I want to find the strain along [100] under uniaxial stress at which TaMnFe (Amm2) has a density of 12.541 g/cm³, within 0.006 g/cm³. For this I use PET-OMat-S in UPET. Runs are possible at -3, -2, -1 and 0 %, and at no other settings.

I begin at −3 %, which gives 12.655 g/cm³.
The value so far is too high. Since stretching a crystal usually lowers its density, I move to −2 %, which gives 12.621 g/cm³.
From a straight line through the two latest points I estimate about +0.4 %. So I run at 0 %, the nearest setting available, and find 12.538 g/cm³.
That is within the tolerance, so I stop here.